We want the pressure that brings the mean nearest-neighbour distance of KTaO3 (cubic perovskite) to 2.1443 Å, allowing 0.0030 Å either way. Calculations with PBEsol in VASP 6.6.1 settle this. We can only run the calculation at 0, 5, 10, 15 and 20 GPa.

We start at 10 GPa, which gives 2.1286 Å. So far the result is too low. We know that pressure usually brings the atoms closer together, and that points the search toward 0 GPa. The run with 0 GPa gave 2.1604 Å. The linear estimate from the last two runs is about 5.1 GPa. The nearest setting we can use is 5 GPa, and it gives 2.1437 Å. That is within the tolerance, so the search stops here.